The aim was to find, among 9 films that contain carbon, one whose ionisation energy is 2.44 eV to within 0.06 eV. I used PBEsol in GPAW and calculated one candidate at a time.

Values of the mean nearest-neighbour distance from earlier calculations are available for all candidates. They are listed here.

| candidate | crystal structure | film | mean nearest-neighbour distance (Å) |
|---|---|---|---|
| Si3Ge2C(100) | I-4m2 | 3.6 Å | 2.087 |
| CsCNO(100) | Pnma | 3.9 Å | 1.642 |
| Si2GeSnC2(11-20) | P3m1 | 5.2 Å | 1.957 |
| SnGeSiC(11-20) | R3m | 7.5 Å | 2.052 |
| Si2Ge3C(010) | Cm | 3.6 Å | 2.014 |
| Ga2CS(11-20) | R3m | 10.5 Å | 2.064 |
| Ba2Li2CS(11-20) | P-6m2 | 6.2 Å | 2.348 |
| ZrSiC2(11-20) | R3m | 9.9 Å | 1.934 |
| Ge5C3(010) | Cm | 5.0 Å | 1.882 |

For films that contain carbon, earlier results indicate that a larger mean nearest-neighbour distance mostly goes with a smaller value of ionisation energy, and I chose the candidates with this in mind.

A first run for Ge5C3(010) gives 4.78 eV. That is too high, so I turned next to a crystal with a larger mean nearest-neighbour distance: Si3Ge2C(100), whose mean nearest-neighbour distance is 2.087 Å. It gives 4.26 eV. The result lies above the target, so the next candidate was Ba2Li2CS(11-20), with a larger mean nearest-neighbour distance of 2.348 Å. Its result is 2.46 eV. I therefore take this crystal as the answer to the search, after three runs in total.